Using LAMMPS with EAM, the bulk modulus is calculated for one of 11 elemental crystals after another, until one comes within 8 GPa of 261 GPa. From earlier calculations, the candidates have the following values of volume per atom.

| candidate | volume per atom (Å³) |
|---|---|
| Mg (C2/m) | 22.7 |
| Co (fcc) | 11.2 |
| Re (fcc) | 14.8 |
| Mo (bcc) | 15.6 |
| Pd (hcp) | 14.8 |
| Ta (bcc) | 18.0 |
| Au (P6_3/mmc) | 17.0 |
| Pd (fcc) | 14.7 |
| Pt (R-3m) | 15.1 |
| Ru (hcp) | 13.6 |
| Au (hcp) | 17.0 |

Among elemental crystals, a larger volume per atom has mostly gone with a lower bulk modulus in earlier results. That is a useful guide for picking the next candidate.

1. The search starts with Mg, which gives 37 GPa.
2. Too low. Moving to a smaller volume per atom, the next choice is Au (P6_3/mmc) (17.0 Å³), which yields 166 GPa.
3. A linear estimate from the last two results points to a volume per atom of about 12.8 Å³. Ru, at 13.6 Å³, is the nearest of those left, and its result is 459 GPa.
4. A linear estimate based on the last two results gives a volume per atom of about 15.9 Å³. Since Mo is nearest among those left, at 15.6 Å³, it is calculated next and gives 261 GPa.

This crystal is within the tolerance, and the search is complete.